## Finding the share of As replaced by Sb at which Al6As5P (Pm) reaches a target density

For Al6As5P (Pm), which share of As replaced by Sb brings the density to 3.886 g/cm³, within 0.020 g/cm³? We calculate it with PET-OMat-S, using UPET 0.3.1. The available runs are at 0, 40, 60, 80 and 100 % only.

We start at 60 % and get 3.736 g/cm³. Too low, and with a single point the direction is unclear. A second run at 100 % gives 3.898 g/cm³.

This is close enough to 3.886 g/cm³, within the tolerance. The search ends after two runs. For exactly 3.886 g/cm³, interpolation gives a setting of about 97.0 %.